Setting the mean nearest-neighbour distance of Si4GeC (Imm2) by adjustment of the strain along [001] under uniaxial stress

For Si4GeC (Imm2), the aim is a mean nearest-neighbour distance of 2.161 Å, within 0.001 Å, and the quantity to be varied is the strain along [001] under uniaxial stress. The calculations were carried out at the LDA level in CP2K. Calculations are, however, available only at -1, 0, +1 and +2 %, so the answer must be drawn from these settings alone.

Starting at 0 %, one obtains 2.157 Å.

It is known that stretching a crystal usually moves its atoms apart. As the result obtained so far is too low, the search moves accordingly to +2 %, where the value is 2.163 Å.

A straight line through the last two runs reaches the target at about +1.3 %. The nearest available setting is +1 %, which gives 2.160 Å.

With the target met to within the tolerance, nothing further is required.